The question is at which share of Y replaced by Hf the entropy at 298 K of YB2 (P6/mmm) reaches 14.66 J/(K·mol of atoms), within 0.07 J/(K·mol of atoms). We answer it with PBEsol calculations in VASP. The runs can only be carried out at the following settings: 0, 33.3, 66.7 and 100 %.

The starting point is 100 %, with a result of 13.78 J/(K·mol of atoms). We started at the edge of the range of settings, and the value obtained there falls short of the target. This leaves only one side open. The second step therefore takes 66.7 %, and the calculation returns 14.06 J/(K·mol of atoms). The direction was right, but the step was too short. The next run is at 33.3 %, further on. It gives 14.68 J/(K·mol of atoms). The search ends at 33.3 %: the value 14.68 J/(K·mol of atoms) meets the target of 14.66 J/(K·mol of atoms), after three runs. Between the runs, an interpolation puts the exact target of 14.66 J/(K·mol of atoms) near 34.4 %.

The table below lists every run described above, in the order in which it was made.

\begin{tabular}{lr}
\hline
share replaced (\%) & entropy at 298 K (J/(K·mol of atoms)) \\
\hline
100 & 13.78 \\
66.7 & 14.06 \\
33.3 & 14.68 \\
\hline
\end{tabular}